Which of 14 crystals of four elements has a maximum zone-centre phonon frequency without LO shift of 1325 cm⁻¹, within 30 cm⁻¹? We calculate the maximum zone-centre phonon frequency without LO shift with PET-MAD-S 1.6 in UPET, one candidate after another. Previous calculations already determine the mean nearest-neighbour distance for every candidate, which the table summarises.

```
candidate	structure	mean nearest-neighbour distance (Å)
Al3In2As3P2	Imm2	2.462
Cu2AuAsS4	P-42m	2.314
Cu2HgPbS4	I-42m	2.372
YScGa2N4	R-3m	2.210
BeAg2GeS4	I-4	2.242
La2CuPdSb4	P-4m2	2.951
CsHfTlF6	P3m1	2.205
Zn5TeSe2S2	I4mm	2.432
AlGa4As3N2	R3m	2.165
TiTl2CdTe4	I-42m	2.878
Re3WTe4S4	R3m	2.488
Al4GaBN6	Cm	1.788
Na2TaNO6	R32	1.671
NbW3CN3	P3m1	2.173
```

Earlier results for crystals of four elements show that those with a larger mean nearest-neighbour distance mostly have a lower maximum zone-centre phonon frequency without LO shift. This guides the choice of candidates.

Our first calculation, for Cu2HgPbS4, gives a maximum zone-centre phonon frequency without LO shift of 297 cm⁻¹. This is too low, so we turn to a crystal with a smaller mean nearest-neighbour distance: Na2TaNO6, with 1.671 Å, which gives 1320 cm⁻¹. The result matches the target within the tolerance, which identifies this crystal as the one sought.